Among 14 crystals that contain indium, the aim was to find one with a Young's modulus of 315.3 GPa, within 10.0 GPa. Each candidate was calculated separately with PET-MAD-S 1.6 in UPET.

The following table gives the formation energy of the candidates, which had been calculated earlier.

| candidate | structure | formation energy (eV/atom) |
|---|---|---|
| Ga2In3P5 | Imm2 | −0.4128 |
| In2TeSe | R-3m | −0.4720 |
| AlIn3SbAs3 | P3m1 | −0.3333 |
| In2CuAsS2 | I-4m2 | −0.5392 |
| ScInN2 | P4/mmm | −1.0489 |
| GaIn3Sb2As2 | P3m1 | −0.2843 |
| Sc2AlGa3In2N8 | C2/m | −0.7398 |
| AlIn5As2N4 | Cm | −0.1936 |
| YGaIn2N4 | P3m1 | −0.5763 |
| ScAlIn4N6 | Cm | −0.6296 |
| AlInCu | Fmmm | 0.0077 |
| RbMgInP2 | P-4m2 | −0.5615 |
| Zn2InN | Cmcm | 0.0842 |
| Al3Ga2InP2N4 | Cm | −0.5973 |

The choice was guided by earlier results for crystals that contain indium, in which a higher formation energy was mostly found together with a lower Young's modulus.

I started with Sc2AlGa3In2N8, which gave 299.9 GPa. Since the result was below the target, I moved to a lower formation energy and took ScInN2 (−1.0489 eV/atom). This gave 310.0 GPa. This was the crystal that was being looked for, so the search ended.